At which share of As replaced by Sb does the transverse speed of sound of InAs (zinc blende) come to 1.912 km/s, to within 0.020 km/s? Calculations with PET-OMat-S in UPET are used to answer this. Calculations are available only at the following settings: 0, 25, 50, 75 and 100 %.

The first run, at 0 %, gives 2.219 km/s. At the extreme setting used first, the value was too high. This leaves only the settings on one side to be tried. The run at 25 % gives 2.077 km/s. A straight line through the last two runs reaches the target at about 54 %. The nearest available setting is 50 %, which gives 1.985 km/s. From the last two runs, a linear estimate puts the target at about 70 %. Of the settings available, 75 % lies closest, and there the result is 1.867 km/s. The target of 1.912 km/s is not reached within the tolerance at any available setting. It falls between the values obtained at 50 % and 75 %, which are neighbours in the list of settings. The setting 75 % gives the nearest value, 1.867 km/s, and linear interpolation suggests about 65 % for the target.